For GaP (zinc blende), we search for the biaxial strain in the (001) plane that yields a volume per atom of 20.563 Å³ within 0.060 Å³, running SCAN calculations in VASP. Only the settings -2.4, -1.2, 0, +1.2 and +2.4 % enter the calculations, so the answer must come from among them.

Starting at +2.4 %, we find 20.818 Å³.

The current result is too high, and stretching a crystal usually gives it more volume. The next run therefore uses +1.2 % and yields 20.576 Å³. This is within the tolerance of the target value, so the search ends.